Screening molybdenum vacancies for a specified defect formation energy

Task: search 10 molybdenum vacancies for a defect formation energy of 5.75 eV within 0.06 eV, running PBE+D3(BJ) in VASP for one candidate at a time.

From earlier calculations, the candidates have the following values of outward shift of the neighbours.

```
candidate   crystal structure                                               defect  mean outward shift of neighbours (Å)
NbMo3S8                 P-6m2           Mo vacancy (site 1 of 2), cell of 35 atoms                                 0.061
TaMoTeS3                 P3m1                         Mo vacancy, cell of 23 atoms                                 0.019
NbMoSe4                 P-6m2                         Mo vacancy, cell of 23 atoms                                -0.067
Ta2Mo2SeS7               P3m1           Mo vacancy (site 1 of 2), cell of 35 atoms                                 0.028
Mo4Se3S5                 P3m1           Mo vacancy (site 2 of 4), cell of 35 atoms                                -0.110
Mo2TeSeS2                P3m1  Mo vacancy (next to 3 S and 3 Te), cell of 23 atoms                                -0.069
W2Mo2Se7S                P3m1  Mo vacancy (next to 3 S and 3 Se), cell of 35 atoms                                 0.024
TiPtMo2S8                P3m1           Mo vacancy (site 2 of 2), cell of 35 atoms                                 0.085
WMo3Se2S6                P3m1           Mo vacancy (site 2 of 3), cell of 35 atoms                                -0.009
WMoSe2S2                   Pm  Mo vacancy (next to 2 S and 4 Se), cell of 23 atoms                                -0.025
```

For molybdenum vacancies, earlier results show that those with a larger outward shift of the neighbours mostly have a higher defect formation energy, so the choice follows outward shift of the neighbours.

1. Calculating the Mo vacancy in NbMo3S8 first yields a defect formation energy of 6.92 eV.
2. To bring the value down, we choose a smaller outward shift of the neighbours. The Mo vacancy in WMoSe2S2 has -0.025 Å and gives 5.49 eV.
3. A linear estimate places the target at about -0.009 Å in outward shift of the neighbours. Of the remaining crystals, the Mo vacancy in WMo3Se2S6 (-0.009 Å) is nearest. Result: 5.75 eV.

The search ends here: this crystal is the one sought, after three runs.